### Screening crystals that contain tungsten for a target formation energy

This entry searches 14 crystals that contain tungsten for one with a formation energy of −1.5714 eV/atom, within 0.0800 eV/atom. Each candidate is calculated in turn with PBE in Quantum ESPRESSO.

The mean nearest-neighbour distance of each candidate comes from earlier calculations and is collected in the following table.

```json
[
  {"candidate": "WMo2", "structure": "Fmmm", "mean nearest-neighbour distance (Å)": 2.7378},
  {"candidate": "CrW2O9", "structure": "Cmmm", "mean nearest-neighbour distance (Å)": 1.8651},
  {"candidate": "Nb2W3C2N3", "structure": "P-6m2", "mean nearest-neighbour distance (Å)": 2.1898},
  {"candidate": "TaW", "structure": "Amm2", "mean nearest-neighbour distance (Å)": 2.7577},
  {"candidate": "Ca2WMoO8", "structure": "I-4", "mean nearest-neighbour distance (Å)": 1.9056},
  {"candidate": "Ta3WC4", "structure": "C2/m", "mean nearest-neighbour distance (Å)": 2.1933},
  {"candidate": "W2SiGeO8", "structure": "Pm", "mean nearest-neighbour distance (Å)": 1.8728},
  {"candidate": "NbIrW2O8", "structure": "Cmmm", "mean nearest-neighbour distance (Å)": 1.9889},
  {"candidate": "WMoN2", "structure": "P4/mmm", "mean nearest-neighbour distance (Å)": 2.1640},
  {"candidate": "CrWO6", "structure": "P4/mmm", "mean nearest-neighbour distance (Å)": 1.8502},
  {"candidate": "CoRuWMo", "structure": "Pmmm", "mean nearest-neighbour distance (Å)": 2.6915},
  {"candidate": "TiWPC", "structure": "P-6m2", "mean nearest-neighbour distance (Å)": 2.2492},
  {"candidate": "NbW2Mo", "structure": "Imm2", "mean nearest-neighbour distance (Å)": 2.7588},
  {"candidate": "W2Si", "structure": "I4/mcm", "mean nearest-neighbour distance (Å)": 2.5281}
]
```

Earlier results for crystals that contain tungsten show that those with a larger mean nearest-neighbour distance mostly have a higher formation energy, which helps guide the choice. Starting with Nb2W3C2N3, the calculation gives −0.4675 eV/atom. To bring the value down, a crystal with a smaller mean nearest-neighbour distance is needed. CrWO6, with a mean nearest-neighbour distance of 1.8502 Å, gives −1.6234 eV/atom. So this is the crystal in question, and the search stops after two runs.